## Candidates for a given mean nearest-neighbour distance from crystals of space group R3m

We look for a crystal among 11 crystals of space group R3m whose mean nearest-neighbour distance is 2.0638 Å, to within 0.0400 Å. Each candidate is calculated in turn, using CHGNet 0.3.0 in the chgnet package.

The table below lists the mean atomic mass of each candidate, which is already known.

| candidate | mean atomic mass (u) |
|---|---|
| GaInSb2 | 107.02 |
| Hg2TeSe | 151.94 |
| ZnSiN2 | 30.37 |
| AlGa3In3Sb7 | 102.35 |
| TaNb3Co8 | 77.59 |
| MgGaInO4 | 38.98 |
| Al2O3 | 20.39 |
| CsLaNF | 76.21 |
| Fe3AsO7 | 32.22 |
| GaInCdO4 | 51.56 |
| Cu3TeS3Cl | 56.23 |

For crystals of space group R3m, earlier results link the mean atomic mass and the mean nearest-neighbour distance. Where the mean atomic mass is higher, the mean nearest-neighbour distance is mostly larger. This guides the selection.

First, ZnSiN2 is calculated. The result is 1.7968 Å.

The target is higher than this result. A candidate with a higher mean atomic mass is therefore chosen. GaInCdO4, at 51.56 u, gives 2.0693 Å.

This crystal meets the requirement. The search ends after two runs.